We want to know at which biaxial strain in the (0001) plane the volume per atom of WMoTeSe3 (P3m1) reaches 21.2 Å³, within 0.1 Å³. We answer this with r2SCAN+D3(BJ) calculations in VASP. Runs are available at -3.6, -2.4, -1.2 and 0 % and at no other settings.

We begin at 0 % and obtain 21.7 Å³.

The value obtained so far is too high. Since stretching a crystal usually gives it more volume, the next run uses -1.2 %, which gives 21.3 Å³. This is within the tolerance, so the search is complete.